The question here is which of 13 crystals of space group Cm that contain nitrogen has a bulk modulus of 212.80 GPa, within 6.00 GPa. The bulk modulus is calculated one candidate at a time with PET-OMat-S in UPET 0.3.1.

The following table lists the formation energy of each candidate, taken from earlier calculations.

| candidate | formation energy (eV/atom) |
|---|---|
| AlIn6As5N2 | -0.0953 |
| YGaIn2N4 | -0.4292 |
| ScGa2In3N6 | -0.3896 |
| Sc3AlIn2N6 | -1.0269 |
| Hf5PCN3 | -1.3863 |
| Ti3CrCN3 | -1.2488 |
| Ga4In2As3N3 | -0.0991 |
| Ga4In2AsN5 | -0.1489 |
| Sc3Al2InN6 | -1.2342 |
| Sc4In3N7 | -0.9731 |
| Nb3AlC2N2 | -0.4570 |
| Ga2In3N5 | -0.1469 |
| NaLi3Ge8N12 | -0.3470 |

Among crystals of space group Cm that contain nitrogen, a higher formation energy has mostly gone together with a lower bulk modulus in earlier results. The search uses this as a guide.

We start with Sc3Al2InN6, which gives 193.99 GPa. This is too low, so a crystal with a lower formation energy is next: Hf5PCN3, whose formation energy is -1.3863 eV/atom. It gives 216.45 GPa. It matches the target of 212.80 GPa within the tolerance, and the search stops after two runs.